The question was which of 12 crystals of space group P-4m2 had an elastic constant C13 of 81 GPa, within 6 GPa. The elastic constant C13 was calculated for one candidate at a time with PET-OMAD-S in UPET.

The table below lists the mean nearest-neighbour distance of the candidates, as obtained in earlier calculations.

| candidate | mean nearest-neighbour distance (Å) |
|---|---|
| CsKMgTe2 | 3.176 |
| InBN2 | 1.777 |
| Zn6Te5Se | 2.589 |
| Al2AsN | 2.089 |
| GaIn3Sb2As2 | 2.654 |
| Zn4Se3S | 2.398 |
| GaInN2 | 2.016 |
| AlBN2 | 1.693 |
| SiGe2C | 2.139 |
| Si5Ge6Pb | 2.431 |
| KGaCuAs2 | 2.637 |
| GaBN2 | 1.703 |

Earlier results for crystals of space group P-4m2 showed that those with a larger mean nearest-neighbour distance mostly had a lower elastic constant C13, and this guided the choice of candidates.

First, KGaCuAs2 was calculated, with a result of 19 GPa. This was too low, so a crystal with a smaller mean nearest-neighbour distance was tried next: SiGe2C, with a mean nearest-neighbour distance of 2.139 Å. It gave 83 GPa. This was the crystal that had been sought, and the search ended there.